## Which of the crystals of space group P3m1 has the wanted Young's modulus?

Using MACE-MPA-0 in MACE 0.3.16, we calculate the Young's modulus of 12 crystals of space group P3m1 one at a time until one comes to 33.0 GPa, within 4.0 GPa.

The following table summarises what earlier calculations tell us about the volume per atom of each candidate.

| candidate | volume per atom (Å³) |
|---|---|
| Mg4SiGeO8 | 11.116 |
| V4GeSnC4 | 13.389 |
| TiTaCo | 14.736 |
| CoNiRuSi6 | 13.817 |
| InNi2AuSb | 17.468 |
| Zn5CdO6 | 13.099 |
| LiAlS2 | 20.095 |
| AlAuSe2 | 25.527 |
| Ge3Pb2C | 24.772 |
| Al3SbAs2 | 25.240 |
| Ga2InAsN2 | 16.694 |
| HfVC | 13.489 |

Earlier results for crystals of space group P3m1 show that those with a larger volume per atom mostly have a lower Young's modulus, and we use this to guide the choice.

1. The first candidate is HfVC, and its Young's modulus comes out as 166.9 GPa.
2. The result is above the target, so we pick a crystal with a larger volume per atom. AlAuSe2, at 25.527 Å³, gives 20.9 GPa.
3. A straight line through the last two results puts the target at a volume per atom of about 24.529 Å³. Of the candidates left, Ge3Pb2C comes nearest (24.772 Å³), and it gives 33.4 GPa.

Its value matches the target of 33.0 GPa within the tolerance, so this is the crystal the search was meant to find.